### Identifying a crystal with the target net spin moment per atom among films that contain cobalt

Among 11 films that contain cobalt, we look for one with a net spin moment per atom of 1.4 μB within 0.1 μB, calculating candidates one at a time with PBEsol in VASP. The table lists the density of states near the Fermi level of each candidate from previous calculations.

```
candidate	crystal structure	film	DOS within 0.2 eV of the Fermi level (states/eV per atom)
CoNiCu(100)	–	12 Å, Co at the surface	1.127
La2Co2Se2O3(100)	I4/mmm	6.0 Å	0.490
TiCoO3(0001)	R-3	13.8 Å	0.683
Co2Si(001)	Pnma	7.0 Å	1.075
Al2CoAg(110)	P4mm	4.5 Å	0.795
CoCuAg(11-20)	P3m1	4.0 Å	0.888
CoO(001)	rock salt	6.2 Å	1.722
CoCu2(100)	I4/mmm	3.7 Å	0.653
SrCo2As2(101)	I4/mmm	7.4 Å	0.562
Zr3MnCo2B3C3(100)	–	10 Å, Mn at the surface	0.506
Ta2CoMo(110)	Heusler	8.8 Å	0.867
```

Among films that contain cobalt, a higher density of states near the Fermi level has mostly gone with a larger net spin moment per atom in earlier results. The choice is guided by this.

For the first candidate, Al2CoAg(110), the net spin moment per atom is 0.0 μB.

Too low. The next candidate has a higher density of states near the Fermi level: CoO(001), at 1.722 states/eV per atom, gives 1.4 μB.

This result is within tolerance of the target, so this is the crystal sought.